**Screening crystals of space group R3m for a given minimum direct gap**

I looked for a crystal among 11 crystals of space group R3m with a minimum direct gap of 1.43 eV, within 0.20 eV, calculating the minimum direct gap for one candidate at a time with r2SCAN in the unnamed plane-wave code. The structures used here are those obtained from an earlier relaxation with PBEsol.

The table below gives the known mean atomic mass for every candidate.

| candidate | mean atomic mass (u) |
|---|---|
| ZrHf2N4 | 72.0 |
| AlGa4As5 | 68.0 |
| Zn3GaInO6 | 43.3 |
| Ba2ClF3 | 61.2 |
| TiSnPb2O6 | 67.7 |
| Sr2ClF3 | 44.6 |
| Mg4CdS5 | 37.0 |
| Zn5Te3S2 | 77.4 |
| GeSnSeS | 75.6 |
| Ca2ClF3 | 28.8 |
| HfSi2N4 | 41.5 |

I picked the next candidate using a trend seen in earlier results for crystals of space group R3m, where those with a higher mean atomic mass mostly have a smaller minimum direct gap.

1. For the first candidate, Zn5Te3S2, the calculation gives 0.81 eV.
2. To raise the result, I turned to ZrHf2N4, which has a lower mean atomic mass of 72.0 u. Its result is 1.31 eV.

With this result, the crystal meets the target value 1.43 eV, and no further candidates were needed.